We searched 13 crystals that contain titanium for a maximum zone-centre phonon frequency without LO shift of 313.8 cm⁻¹ (within 20.0 cm⁻¹). The maximum zone-centre phonon frequency without LO shift of each candidate was computed in turn with PET-OMat-S in UPET 0.3.1. The following table collects the mean nearest-neighbour distance for each candidate, as obtained in earlier calculations.

```
candidate,mean nearest-neighbour distance (Å)
TiVSi2Ge2 (F222),2.56
TiTa3Si2 (Fmm2),2.60
Ti3MoGe2 (P-3m1),2.62
HfTi3WC5 (R3m),2.19
NaTiO2 (R-3m),2.16
TiAl2Ni3 (P-3m1),2.52
TiGeO4 (Cmmm),1.93
TiSe (WC type),2.61
Ti3VAl6Ni2 (P2/m),2.57
Ti2Al9Ni2Cu2 (P3m1),2.50
TiZnNiCu (P4mm),2.54
Hf2Ti3C2N3 (R3m),2.19
Ti3Ni2Mo (P4/mmm),2.63
```

Earlier results for crystals that contain titanium show that those with a larger mean nearest-neighbour distance mostly have a lower maximum zone-centre phonon frequency without LO shift, and we use this to guide the choice among them.

First in line is Hf2Ti3C2N3. Its maximum zone-centre phonon frequency without LO shift is 687.5 cm⁻¹.

Being above the target, this calls for a candidate with a larger mean nearest-neighbour distance. Ti3Ni2Mo, at 2.63 Å, gives 287.4 cm⁻¹.

A linear estimate from the two latest results points to a mean nearest-neighbour distance around 2.60 Å, and TiTa3Si2 (2.60 Å) is the nearest candidate still left. It gives 422.8 cm⁻¹.

Since the value is too high, the next candidate should have a larger mean nearest-neighbour distance. We chose Ti3MoGe2, with 2.62 Å, and found 302.7 cm⁻¹.

That result lies within the tolerance, which makes this crystal the one sought. The search took four runs in total.